This report tracks a search: we vary the biaxial strain in the (0001) plane for ZnS (P3m1) until its minimum direct gap reaches 2.02 eV within 0.01 eV, calculating with PBE in VASP. At present the workflow accepts just the settings -2.4, -1.2, 0, +1.2 and +2.4 %.

At -1.2 %, the first calculation yields 2.05 eV.

This is too high, and one run does not show which way to go, so we make a second run at -2.4 %. It gives 2.06 eV.

A straight line through the last two runs reaches the target at about +2.4 %. The nearest available setting is +2.4 %, and it gives 1.76 eV.

The results at -1.2 % and +2.4 % bracket the target. We therefore try +1.2 %, between the two, and get 1.89 eV.

By a linear estimate, the target lies at about 0.0 %. The run at 0 %, the nearest available setting, gives 2.02 eV.

The result matches 2.02 eV within the tolerance, and the search stops after five runs.

The next table summarizes all runs described above, in the order in which we carried them out.

| strain (%) | minimum direct gap (eV) |
|---|---|
| -1.2 | 2.05 |
| -2.4 | 2.06 |
| 2.4 | 1.76 |
| 1.2 | 1.89 |
| 0 | 2.02 |